The question here is at which strain along [001] under uniaxial stress the volume per atom of Hf2Cu (I4/mmm) reaches 18.483 Å³, within 0.005 Å³. Calculations with PET-MAD-S 1.6 in UPET answer it. Since the calculations can only be done at -1.2, 0, +1.2 and +2.4 %, the question really comes down to which of these settings gets closest.

I started at -1.2 %, which gives 18.376 Å³. The current result is too low, and stretching a crystal usually gives it more volume. Putting those two together, the next setting to try was 0 %. It gave 18.408 Å³. A linear estimate from the last two runs suggests +2.8 %. I ran the nearest available setting, +2.4 %, and got 18.482 Å³. This result is within the tolerance, which ends the search.